To find the biaxial strain in the (111) plane at which CaO (rock salt) has a strain normal to the plane of -0.907 % (within 0.090 %), I ran a series of PBEsol calculations with the unnamed plane-wave code. Runs are only possible at -1.6, -0.8, +0.8 and +1.6 %, so the answer has to come from one of those settings.

The first run, at -0.8 %, gives 0.467 %. Because a crystal that is stretched in a plane usually gets thinner across it, a result that is too high points toward +0.8 %. Running that setting gives -0.468 %. Following a linear estimate based on the last two runs, the target lies near +1.55 %. The nearest available choice, +1.6 %, gives -0.938 %. That falls within the tolerance, so no further runs are needed.